Task: find the share of Bi replaced by Y at which the volume per atom of BiCl3 (ReO3 type) reaches 37.42 Å³, within 0.10 Å³. We answer this with PET-MAD-S 1.6 calculations in UPET. The available settings are 0, 25, 50, 75 and 100 %. No other values can be used.

We start at 25 %. The result is 38.80 Å³. The value is too high. We do not yet know the direction. A second run at 50 % gives 38.15 Å³. We draw a straight line through the last two results. It meets the target at about 78 %. We run at 75 %, the closest setting we have, and get 37.41 Å³. We are close enough to 37.42 Å³ now, so we stop. In total we made three runs.